### PdPt2IrSi4 (Pm): finding the biaxial strain in the (010) plane that gives the wanted mean nearest-neighbour distance

For PdPt2IrSi4 (Pm), which biaxial strain in the (010) plane gives a mean nearest-neighbour distance of 2.4062 Å? A result within 0.0007 Å counts. We find out with LDA in SIESTA 5.4.2. The calculations can be done at -1, 0, +1 and +2 %. No other settings are available.

The first try is at -1 %, and it gives 2.4006 Å.

The last value was too low. Since stretching a crystal usually moves its atoms apart, the right move is toward 0 %. The result there is 2.4059 Å. That is within the tolerance, so the search stops here.